**Finding a wanted minimum direct gap among crystals that contain lanthanum**

Among 17 crystals that contain lanthanum, one with a minimum direct gap of 2.146 eV is sought. The tolerance is 0.100 eV. Candidates are calculated one after the other with PBEsol in SIESTA 5.4.2. Earlier calculations give the formation energy of each candidate. The table lists them.

```
candidate,structure,formation energy (eV/atom)
LaLuSc2O6,P-3m1,-3.63
LaWN3,R3c,-1.40
LaY2ScO6,P3m1,-3.61
LaScAl2O6,Fm-3m,-3.35
KLaHf2O6,I-42m,-3.42
CaLa2SiO6,R-3,-3.34
SrLaZnSbO6,F-43m,-2.34
LaScO3,P3m1,-3.49
LaYSc2O6,P-3m1,-3.67
LaTlAsCl,R3m,-1.31
KLaAsCl,R3m,-1.59
LaTaO4,P2/c,-3.48
LaH2Cl,P6/mmm,-1.20
Sr2LaTaO6,R-3,-3.29
LaSc2BiO6,P-3m1,-3.02
LaAlO3,cubic perovskite,-3.47
La2MgHfO6,R-3,-3.51
```

Earlier results for crystals that contain lanthanum show a trend. Those with a higher formation energy mostly have a smaller minimum direct gap. This guides the choice. The rule applies only to crystals that contain lanthanum.

The opening candidate is La2MgHfO6, with a result of 4.484 eV. This lies above the target. The search moves to a higher formation energy. The candidate is LaWN3 (-1.40 eV/atom), and it gives 1.181 eV. Too low. The next pick is SrLaZnSbO6, whose formation energy is lower, at -2.34 eV/atom. The result is 2.009 eV. The value falls short. A lower formation energy should help. LaSc2BiO6 has -3.02 eV/atom and gives 2.104 eV. This crystal is the one sought. The search ends.